Screening crystals of space group P4/nmm by linear thermal expansion coefficient at 300 K

We search 15 crystals of space group P4/nmm for a linear thermal expansion coefficient at 300 K of 25 ×10⁻⁶/K. The tolerance is 1 ×10⁻⁶/K. Candidates are calculated one at a time with PBEsol in VASP. The bulk modulus of every candidate is known from earlier calculations. Here they are.

| candidate | bulk modulus (GPa) |
|---|---|
| WMo | 303.8 |
| CuW | 226.8 |
| BaCuSF | 70.2 |
| MoSiAs | 177.7 |
| TaSiGe | 171.7 |
| KLiS | 30.5 |
| BaIF | 33.8 |
| ZrSiS | 140.7 |
| KNaTe | 17.9 |
| KZnSb | 25.8 |
| LiBeSb | 42.5 |
| NaZnP | 49.4 |
| NaZnAs | 42.7 |
| KLiSe | 26.2 |
| SrZnPF | 65.6 |

Earlier results for crystals of space group P4/nmm show a trend. Those with a higher bulk modulus mostly have a smaller linear thermal expansion coefficient at 300 K. We use this to guide the choice. We start with BaCuSF. The result is 22 ×10⁻⁶/K. We are below the target. We pick a crystal with a lower bulk modulus. That is LiBeSb, with 42.5 GPa, and it gives 22 ×10⁻⁶/K. The result is too low. KNaTe has a lower bulk modulus, namely 17.9 GPa. It comes out at 32 ×10⁻⁶/K. Drawing a straight line through the last two results gives about 35.1 GPa for the bulk modulus. Of those left, BaIF (33.8 GPa) is nearest: 25 ×10⁻⁶/K. So BaIF is the answer: it gives 25 ×10⁻⁶/K. The search used four runs.